## Selecting the pressure for a given density in Na2La2SbCl5 (I4/mmm)

The question considered here is which pressure brings the density of Na2La2SbCl5 (I4/mmm) to 3.61 g/cm³, to within 0.04 g/cm³. It is answered by calculations in VASP with PBE+D3(BJ). Runs were possible at 0, 2, 4, 6 and 8 GPa only, and the discussion below is confined to these settings.

Beginning at 0 GPa, the first run returns 3.11 g/cm³.

At 4 GPa, the calculation gives 3.58 g/cm³. This setting was selected because the preceding value was too low and because pressure raises the density.

This lies within the tolerance, and the search therefore ends after two runs.